The task was to find the isotropic strain that brought the band gap of CdSe (zinc blende) to 0.42 eV, within 0.01 eV. Calculations were done with PBE in the unnamed plane-wave code. The search was limited to the settings for which runs were possible, namely -0.59, 0, +0.56 and +1.24 %.

A first run at +0.56 % gave 0.46 eV.

The result exceeded the target. To find the direction, a second run followed at -0.59 %, which gave 0.53 eV.

A linear estimate from the last two runs put the target near +1.22 %, so we ran at +1.24 %, the closest setting available. It gave 0.42 eV.

It was within the tolerance, so the search stopped there.